**AlInP2 (P-4m2): strain along [001] under uniaxial stress required for a target minimum direct gap**

At which strain along [001] under uniaxial stress does the minimum direct gap of AlInP2 (P-4m2) come to 1.704 eV, within 0.005 eV? This is determined with PBE in SIESTA 5.4.2. Calculations are available only at -3, -2, -1 and 0 %.

A first run at 0 % gives 1.667 eV.

The value from the first run, made at an extreme setting, is below the target. The search therefore moves to the settings on one side, starting with -1 %, which gives 1.707 eV.

This is within tolerance of the target, and the search ends.

Interpolation between the runs places exactly 1.704 eV at about -0.92 %.